Which of 13 crystals that contain indium has a bulk modulus of 154.98 GPa, within 2.00 GPa, is determined by calculating the bulk modulus for one candidate at a time with PET-MAD-S 1.6 in UPET 0.3.1. For each candidate, the volume per atom has been obtained in earlier calculations. The values are as follows.

```
candidate     structure  volume per atom (Å³)
AlGaInAsP2         Pmm2                 22.90
Ga2InSb2As           Cm                 28.59
Zr3HfIn6Au6       I-42m                 19.93
Ga2InAsP2          Imm2                 22.81
Y6ScInN8           P2/m                 14.03
GaInSe2             R3m                 25.38
Al8GaInP10           Cm                 20.97
Ga6In2BiAs6P       Imm2                 24.94
InBSbP              R3m                 21.75
Ga2InAs3           P3m1                 24.71
MgIn4HgS8         F-43m                 22.90
AlInSbAs           P3m1                 28.92
In5Sb3AsP           R3m                 31.67
```

For crystals that contain indium, earlier results indicate that the bulk modulus is mostly lower where the volume per atom is larger. Candidates are chosen accordingly. Calculation of the first candidate, GaInSe2, yields 28.06 GPa. As the last value lies below the target, Y6ScInN8, with a smaller volume per atom of 14.03 Å³, follows. It yields 155.67 GPa. This is the crystal that was looked for. The search is concluded after two runs.